Screening crystals of space group P2/m for a target longitudinal speed of sound

Using UPET with PET-MAD-S 1.6, the workflow calculates the longitudinal speed of sound of 12 crystals of space group P2/m one by one until it finds a value of 5.67 km/s, within 0.10 km/s.

For all candidates the mean atomic mass is known in advance, as the following table shows.

| candidate | mean atomic mass (u) |
|---|---|
| NbW2MoSi8 | 65 |
| Ta6CN5 | 97 |
| TiRu2WO8 | 47 |
| TaMo3N4 | 66 |
| VW2MoSi8 | 62 |
| NaLiSn4As4 | 80 |
| Y2ScGaN4 | 44 |
| HfTiRu2O8 | 46 |
| Ta5W3 | 182 |
| TaW2MoSi8 | 72 |
| RuOsAs4 | 98 |
| LaLuF6 | 53 |

Among crystals of space group P2/m, earlier results show that those with a higher mean atomic mass mostly have a lower longitudinal speed of sound. This guides the choice of the next candidate.

The search starts with Ta5W3, and the calculation gives 3.72 km/s.

With the last result too low, RuOsAs4 is chosen next for its lower mean atomic mass of 98 u. Its calculation gives 5.74 km/s.

Since the result lies within the tolerance around the target of 5.67 km/s, this crystal is the one sought, and the search is complete.